### Which of the crystals of space group Cm has the wanted shear modulus

The task here is to find, among 12 crystals of space group Cm, a crystal whose shear modulus is 76 GPa within 3 GPa. Each candidate is calculated in turn with PBE in the unnamed code.

We begin from the mean nearest-neighbour distance of the candidates, taken from earlier calculations and given in the table that follows.

```
candidate    mean nearest-neighbour distance (Å)
ZrHf2SnO8                                  2.073
Al3GaO6                                    1.812
Al2GaB3P6                                  2.087
Sn4Se5S3                                   2.668
AlGa3Sb4                                   2.691
Al6Sb3As2P                                 2.500
Al3GaSbAs2P                                2.471
Al3InO6                                    1.833
Si6GeSn2C3                                 2.082
Ca2Be4As3P                                 2.410
Al2Ga3BP6                                  2.213
SiGe2Sn3C6                                 1.994
```

To guide the choice, we rely on earlier results for crystals of space group Cm: in these, a larger mean nearest-neighbour distance is mostly found together with a lower shear modulus.

For ZrHf2SnO8, the first candidate, the calculation yields 44 GPa. Since the value is too low, we choose Al3GaO6, which has a smaller mean nearest-neighbour distance of 1.812 Å. The calculation yields 91 GPa. From a straight line through the two latest results, the target should be near a mean nearest-neighbour distance of 1.895 Å. The nearest candidate left is Al3InO6, at 1.833 Å, with a result of 75 GPa. Since the result falls within the tolerance, the search ends with this crystal.